Target: a maximum atomic spin moment of 3.74 μB, within 0.07 μB, from a pool of 8 films that contain palladium. Each run covers one candidate, using PW91 in SIESTA. The structures had been relaxed beforehand with PBEsol. The table below lists the density of states near the Fermi level for each candidate, as known from earlier calculations.

```
candidate           crystal structure                     film  DOS within 0.2 eV of the Fermi level (states/eV per atom)
CoNiPd(11-20)                       –   8 Å, Pd at the surface                                                        1.2
Co6Pd(100)                       C2/m                   11.7 Å                                                        1.2
Co3Ni3Pd2Pt(11-20)                  –   8 Å, Pt at the surface                                                        1.2
InCo3Ni3Pd2(11-20)                  –   8 Å, In at the surface                                                        1.2
FeCo3Ni3Pd2(11-20)                  –   8 Å, Fe at the surface                                                        1.1
NiPd(10-10)                      R-3m                    6.1 Å                                                        1.5
FeCoPd(0001)                        –  12 Å, Pd at the surface                                                        0.8
MnFeNiPd(110)                    P4mm                    7.6 Å                                                        0.7
```

For films that contain palladium, earlier results mostly pair a higher density of states near the Fermi level with a smaller maximum atomic spin moment. Candidates are picked with this in mind. A first run on Co3Ni3Pd2Pt(11-20) yields 2.05 μB. With the result too low, we turn to FeCoPd(0001), which has a lower density of states near the Fermi level (0.8 states/eV per atom). Result: 2.69 μB. Too low. Moving to a lower density of states near the Fermi level, we try MnFeNiPd(110) (0.7 states/eV per atom) and get 4.23 μB. A density of states near the Fermi level between 0.7 states/eV per atom and 0.8 states/eV per atom is what the results so far and the search rule ask for. None of the untried candidates has one, so the search closes without a hit. The nearest value was 4.23 μB, for MnFeNiPd(110).